Here's the question. At what biaxial strain in the (001) plane does the effective electron mass of Zr3HfO8 (P-4m2) reach 0.847 mₑ, within 0.005 mₑ? We answer it with PBE calculations in VASP. The choices are -1.5, 0, +1.5 and +3 %. Those are the only settings we can run.

First run: 0 %. Result: 0.882 mₑ.

That's too high. One run doesn't tell us which way to go. So we try +1.5 % next. It gives 0.848 mₑ.

That is within the tolerance. We stop here.